Target: an in-plane stress of -0.74 GPa for SeS2 (C2), within 0.10 GPa. The biaxial strain in the (010) plane is varied, and each run is calculated with PBE+D3(BJ) in CP2K. Only the settings -2, -1, +1 and +2 % are accessible to the calculations.

The run at -2 % comes first and gives -1.47 GPa. As the value is too low and more stretching needs more tensile stress, the next run uses -1 %. The result is -0.72 GPa.

This lies within the tolerance, and the search is complete. Interpolation between the runs places exactly -0.74 GPa at about -1.03 %.